Goal: find one of 8 lead-doped crystals with a substitution energy of 3.8 eV, within 0.1 eV. Candidates are calculated one by one with PBEsol in VASP. Earlier calculations give the distance to the site's neighbours of every candidate. The values are listed below.

\begin{tabular}{lrrr}
\hline
candidate & crystal structure & defect & mean distance to neighbours (Å) \\
\hline
In2Pt8As & P4/mmm & Pb-doped, cell of 44 atoms & 2.8697 \\
InN & rock salt & Pb-doped, cell of 32 atoms & 2.4012 \\
GaCuSn2O6 & R3 & Pb-doped, cell of 40 atoms & 2.4048 \\
InMo3Te3 & P6\_3/m & Pb-doped, cell of 28 atoms & 3.4507 \\
AlIn2N3 & P3m1 & Pb-doped, cell of 36 atoms & 2.3652 \\
PrInPt4 & F-43m & Pb-doped, cell of 24 atoms & 3.1943 \\
Al3In3AsP5 & P3m1 & Pb-doped, cell of 48 atoms & 2.6880 \\
Ti3Al5 & Pmmm & Pb-doped, cell of 32 atoms & 2.9011 \\
\hline
\end{tabular}

Among lead-doped crystals, a larger distance to the site's neighbours mostly goes with a lower substitution energy. Earlier results show this, and the search uses it.

First we calculate Pb-doped InN. The substitution energy is 1.7 eV. Too low. We pick a candidate with a smaller distance to the site's neighbours, Pb-doped AlIn2N3 (2.3652 Å). The result is 3.8 eV. The target is met by Pb-doped AlIn2N3, with 3.8 eV, after two runs.